## Locating a target density for HgPb2Se3 (P-3m1) by scanning the pressure

The target is a density of 9.27 g/cm³ (within 0.04 g/cm³) for HgPb2Se3 (P-3m1). Calculations with PBE in VASP locate the required pressure. The accessible settings are limited to 0, 1.5, 3 and 6 GPa.

Initially, at 0 GPa, the value is 8.39 g/cm³. Because pressure raises the density, a result that is too low points to 3 GPa as the next setting. This run gives 8.86 g/cm³. Next comes 6 GPa, the setting closest to the linear estimate of about 5.6 GPa. It gives 9.25 g/cm³. Since this matches the target of 9.27 g/cm³ within the tolerance, no further runs are needed.